At which biaxial strain in the (0001) plane does the mean nearest-neighbour distance of HfReSe2S2 (P3m1) reach 2.529 Å, within 0.003 Å? Calculations with PBE+D3(BJ) in VASP 6.6.1 answer this. A run can be set up at -1.5, 0, +1.5 and +3 %, but not at any other setting.

A first run at 0 % gives 2.509 Å. So far the result is too low. It is known that stretching a crystal usually moves its atoms apart. This points to +1.5 % as the next setting, which gives 2.523 Å.

That step went the right way, though not far enough. A run at +3 %, further in the same direction, gives 2.537 Å. No available setting meets the target. The neighbouring settings +1.5 % and +3 % give results on either side of 2.529 Å, but both miss the tolerance. Closest is +1.5 %, at 2.523 Å. Linear interpolation puts the target at about +2.1 %.